Target: a Debye temperature of 142.68 K, within 8.00 K, among 9 crystals of space group P4/mmm. Each candidate is calculated separately with PET-OMAD-S in UPET.

Known mean atomic mass of the candidates:

| candidate | mean atomic mass (u) |
|---|---|
| TaIr | 186.58 |
| Sc2AlGa | 46.65 |
| SrMgSe2 | 67.47 |
| MgPd | 65.36 |
| K2BrCl | 48.39 |
| CsAg4Se3 | 100.16 |
| ScInN2 | 46.95 |
| LaMg4Si3 | 40.05 |
| Ca2TeS | 59.95 |

The selection uses a trend seen in earlier results for crystals of space group P4/mmm: a higher mean atomic mass mostly comes with a lower Debye temperature.

The search begins with MgPd, for which the calculated Debye temperature is 310.51 K. Too high. Moving to a higher mean atomic mass, CsAg4Se3 (100.16 u) is calculated next and gives 139.36 K. With a deviation from 142.68 K inside the tolerance, this crystal is the one sought.